For SiSn (Pmma), we want the strain along [001] under uniaxial stress at which its volume per atom equals 26.581 Å³ within 0.020 Å³. Runs with PBEsol in VASP settle this. Calculations were possible only at -3, -2, -1 and 0 %.

The search begins at 0 %, with a result of 26.686 Å³.

The value so far is too high. Since stretching a crystal usually gives it more volume, the next setting should lie on the side that corrects this, so we try −1 %, which gives 26.582 Å³.

With this result inside the tolerance, we can stop the search.